## Matching a wanted band gap within a set of crystals of four elements

Using LDA in FLEUR, we calculate the band gap of 13 crystals of four elements one by one until a value of 1.052 eV, within 0.080 eV, turns up. Before these calculations, the structures were relaxed with PBEsol. Here are the candidates with their known mean atomic masses:

```
candidate           mean atomic mass (u)
BaHfAl2O6 (P4/mmm)                 46.58
AlGa2InP4 (Amm2)                   50.64
Y4MgP4O (P-43m)                    51.98
Hf2SiGeO8 (Cmmm)                   48.81
InNiAuPd (P3m1)                   119.23
FeCoNiW (Cmme)                     89.33
InAg7AuSn (Pm)                    118.56
Zn3CdSeS3 (R3m)                    60.46
TiFe2PbO6 (R3)                     46.28
Zr3Hf3C2N2 (R3)                    86.12
TiAlRhIr (P4mm)                    92.49
Sr2ZrHfO6 (I4/m)                   54.09
YAlInN3 (C2/m)                     45.45
```

For crystals of four elements, earlier results show that the band gap is mostly smaller where the mean atomic mass is higher. We let this guide the search.

First up is Y4MgP4O, which gives 0.000 eV. The result is below the target, which points to a crystal with a lower mean atomic mass. For YAlInN3, with a mean atomic mass of 45.45 u, the value obtained is 1.617 eV. Following a straight line through the last two points, we look for a mean atomic mass near 47.73 u. That leads to Hf2SiGeO8 (48.81 u), with a result of 1.525 eV. The value is above the target. A higher mean atomic mass is therefore sought, and AlGa2InP4 (50.64 u) is calculated next, giving 1.004 eV. This is the crystal we were looking for, so the search ends here.